This search goes through 12 crystals that contain tellurium to find one with a longitudinal speed of sound of 3.15 km/s, within 0.02 km/s. Candidates are calculated one by one with bond-order, using LAMMPS. Each candidate's mean nearest-neighbour distance is known from earlier calculations. The values are:

```
candidate    structure  mean nearest-neighbour distance (Å)
CdTe          wurtzite                                2.808
Zn2CdTe3        C222_1                                2.650
ZnCd7Te8          P3m1                                2.748
ZnCd2Te3            Cm                                2.691
Cd2TeSe         Pmn2_1                                2.664
Cd4Te3Se         P-43m                                2.707
CdTe       zinc blende                                2.808
ZnCdTe2          P-4m2                                2.675
ZnTe       zinc blende                                2.611
ZnCd4Te5          Imm2                                2.730
Cd4TeSe3         P-43m                                2.647
Zn4CdTe5           R3m                                2.625
```

Among crystals that contain tellurium, a larger mean nearest-neighbour distance mostly goes with a lower longitudinal speed of sound, as earlier results show. We use this to choose among the candidates.

1. First, ZnCd2Te3 is calculated. The result is a longitudinal speed of sound of 3.35 km/s.
2. The result is above the target. The next choice is a crystal with a larger mean nearest-neighbour distance: ZnCd7Te8, at 2.748 Å. It gives 3.21 km/s.
3. To lower the result, we choose a larger mean nearest-neighbour distance. The candidate CdTe (wurtzite) (2.808 Å) gives 3.15 km/s.

The value is within the tolerance. This crystal is therefore the one sought, and the search ends after three runs.